Searching among crystals that contain aluminium for a given volume per atom

The question addressed here is which of 15 crystals that contain aluminium has a volume per atom of 14.445 Å³, within 0.700 Å³. The volume per atom is calculated with PBE in GPAW for one candidate at a time.

The search can draw on the mean atomic mass, known for every candidate and set out in the table below.

```
candidate             mean atomic mass (u)
AlCu (P-1)                            45.3
AlGaIn6Sb4As4 (Pm)                    98.3
Al5Ga3Au4 (P-42m)                     94.3
AlIn3Sb2As2 (Cm)                      95.6
AlCuF4 (R-3m)                         27.8
AlGa3AsP3 (R3m)                       50.5
AlSnAsSe (P4/mmm)                     74.9
Al2In2BiSbAs2 (Pmm2)                  95.5
TiTaAl9Mo (Fmm2)                      47.3
AlTl2 (I4/mmm)                       145.2
AlIn2SbAs2 (I-4m2)                    88.0
ScAl (CsCl type)                      36.0
Sr5Al9 (R-3m)                         48.6
AlBSbAs (R3m)                         58.6
Al2Ni (P2_1/m)                        37.6
```

Previous results for crystals that contain aluminium suggest a common trend: where the mean atomic mass is higher, the volume per atom is mostly larger as well, and the search draws on this. The first crystal calculated is AlBSbAs, which gives 21.114 Å³. The result lies above the target, so the next candidate should have a lower mean atomic mass. This is AlCuF4, whose mean atomic mass is 27.8 u, and it yields 10.961 Å³. Drawing a straight line through the two most recent results places the target near a mean atomic mass of 38.4 u, so Al2Ni, the closest of those left at 37.6 u, is calculated next and yields 13.719 Å³. Because the value is below the target, AlCu is tried next, since its mean atomic mass of 45.3 u is higher. It returns 14.198 Å³. This crystal thus meets the target of 14.445 Å³, which concludes the search.